For CoAg (R-3m), the pressure is varied until the lattice parameter a comes to 2.711 Å, within 0.003 Å. The calculations use EAM in LAMMPS 22 Jul 2025. The available settings are 0, 3, 6, 9 and 12 GPa, and runs at any other setting are not possible.

Run 1, at 0 GPa: 2.730 Å. Because pressure usually shortens the lattice parameters, a value that is too high calls for a move toward 6 GPa. That run gives 2.696 Å. The last two results, joined by a straight line, reach the target at about 3.4 GPa. At 3 GPa, the nearest available setting, the result is 2.712 Å. This matches the target within tolerance. Three runs in total.